### Solution: the strain along [100] under uniaxial stress needed for a given density of states near the Fermi level of Ca2Li2SbAs (Pmm2)

At which strain along [100] under uniaxial stress does the density of states near the Fermi level of Ca2Li2SbAs (Pmm2) reach 0.149 states/eV per atom, within 0.007 states/eV per atom? Calculations with PBE in GPAW answer this. Runs are possible at -2.4, -1.2, 0, +1.2 and +2.4 % and at no other setting.

At 0 %, the first calculation gives 0.187 states/eV per atom. The value is above the target. With only one run, the direction is not yet known, so we try -2.4 % as well and obtain 0.259 states/eV per atom.

The linear estimate from the last two runs is about +1.3 %. The closest setting we can use is +1.2 %, and there the result is 0.152 states/eV per atom. This meets the target of 0.149 states/eV per atom within the tolerance, and the search ends.